**Search over biaxial strain in the (001) plane for a wanted strain normal to the plane of Cu3AgO2 (Cmce)**

The strain normal to the plane of Cu3AgO2 (Cmce) is to reach -1.902 % within 0.400 %. The biaxial strain in the (001) plane needed is found by calculations with PET-OMAD-S in UPET. Only the settings -2, -1, +1 and +2 % are available for runs.

Starting at -2 %, the result is 3.921 %. The value so far is too high. Since a crystal that is stretched in a plane usually gets thinner across it, the next setting is -1 %, which gives 1.888 %. The last two runs, joined by a straight line, put the target near +0.9 %. At +1 %, the closest setting available: -2.026 %. That matches -1.902 % within tolerance, and the search stops here, after three runs.